Which biaxial strain in the (11-20) plane gives LaFe2BiO6 (R3) the wanted band gap

Runs with PBE in CP2K 2026.2 were used to locate the biaxial strain in the (11-20) plane at which the band gap of LaFe2BiO6 (R3) equals 0.592 eV to within 0.020 eV. Calculations can only be done at -4.5, -3, -1.5 and 0 %.

The first run, at 0 %, gives 1.036 eV.

The first result, taken at the outermost setting, exceeded the target. The search can only move one way from there, so -1.5 % followed, giving 0.908 eV.

The straight line through the two most recent points crosses the target at about -5.2 %. Running at -4.5 %, the nearest option, gives 0.592 eV.

This is close enough to 0.592 eV, and the search ends after three runs.